**Finding the strain along [0001] under uniaxial stress that gives TiVCN (R3m) a set Fermi velocity**

Task: find the strain along [0001] under uniaxial stress at which the Fermi velocity of TiVCN (R3m) reaches 4.09 ×10⁵ m/s within 0.01 ×10⁵ m/s, using PBE calculations in GPAW. All structures had been relaxed with r2SCAN first. Runs are possible only at -1.2, 0, +1.2 and +2.4 %.

The first run, at -1.2 %, gives 4.22 ×10⁵ m/s. Since the first run, at an end setting, already gave a value that is too high, only one side is left. Next: 0 %, giving 4.19 ×10⁵ m/s. Not far enough yet. Further on, at +1.2 %, the result is 4.14 ×10⁵ m/s. The last two runs, joined by a straight line, point to about +2.4 %. At +2.4 %, the closest available, the result is 4.09 ×10⁵ m/s. This lies within the tolerance. Done after four runs.